Selecting one of the crystals of space group Imm2 that contain carbon by its formation energy

Target: a formation energy of 0.3283 eV/atom ± 0.0500 eV/atom. Candidates: 13 crystals of space group Imm2 that contain carbon. Method: MACE-MPA-0, MACE 0.3.16, one candidate per run.

The candidates and their volume per atom, as obtained in earlier calculations, are set out below.

\begin{tabular}{lr}
\hline
candidate & volume per atom (Å³) \\
\hline
W3MoC4 & 10.3 \\
Hf3Ti2Nb2C7 & 11.6 \\
Si6GeSn2C7 & 13.2 \\
ZrSi4SnC4 & 13.2 \\
V4GeSnC4 & 14.0 \\
Si4Ge4SnC & 20.4 \\
GeSnPb4C4 & 20.4 \\
Si7Ge3C4 & 14.2 \\
Ti2Mo2CN3 & 10.0 \\
Ge5Sn3C2 & 21.3 \\
Ta3VWC5 & 10.7 \\
VSi4SnC4 & 12.9 \\
Si8GeC & 18.4 \\
\hline
\end{tabular}

For crystals of space group Imm2 that contain carbon, previous results show that the formation energy is mostly higher where the volume per atom is larger. The next candidate is chosen with this in mind.

First to be calculated is W3MoC4, with −0.1144 eV/atom. The result falls short of the target. The next candidate therefore has a larger volume per atom: V4GeSnC4 (14.0 Å³), which gives 0.3171 eV/atom. That identifies the crystal in question, and the search stops here.